To locate the biaxial strain in the (0001) plane that brings the strain normal to the plane of W2Mo2Se5S3 (P3m1) to −0.184 % (tolerance 0.040 %), we carried out a series of GFN1-xTB calculations with tblite 0.8.0. Calculations are available only at the following settings: -1.6, -0.8, +0.8 and +1.6 %.

At −0.8 %, the calculation gives 0.196 %. Because a crystal that is stretched in a plane usually gets thinner across it, a value that is too high indicates on which side the target lies. The next run was therefore made at +0.8 % and yielded −0.200 %. This agrees with the target of −0.184 % within the tolerance, and the search ends after two runs.